Search among crystals that contain copper for a given minimum optical phonon frequency

Among 11 crystals that contain copper, one with a minimum optical phonon frequency of 161.86 cm⁻¹, within 5.00 cm⁻¹, is sought. The minimum optical phonon frequency is obtained with PBEsol in VASP, one candidate per run.

The table lists the bulk modulus of each candidate, taken from earlier calculations.

| candidate | bulk modulus (GPa) |
|---|---|
| ScCuTeS (Pmm2) | 59.47 |
| NbAlCu2 (Heusler) | 165.96 |
| TlCuSeS (Pmm2) | 61.61 |
| NiCu (P4/mmm) | 199.93 |
| GaCuSe2 (I-42d) | 70.66 |
| TiAlCu (P3m1) | 115.10 |
| SrCuN (P6_3/mmc) | 96.22 |
| AlCu (P2/m) | 121.45 |
| Li2CuI3 (P-3m1) | 30.40 |
| AlCu (NiAs type) | 122.00 |
| NbCu2Pt (P4/mmm) | 193.89 |

In earlier results for crystals that contain copper, the bulk modulus and the minimum optical phonon frequency mostly rise together: a higher bulk modulus comes with a higher minimum optical phonon frequency. This is used to select candidates.

The first candidate is NiCu, with a minimum optical phonon frequency of 199.82 cm⁻¹.

To bring the value down, AlCu (NiAs type) is calculated next, with a lower bulk modulus of 122.00 GPa. It yields 159.45 cm⁻¹.

This crystal meets the target, which ends the search.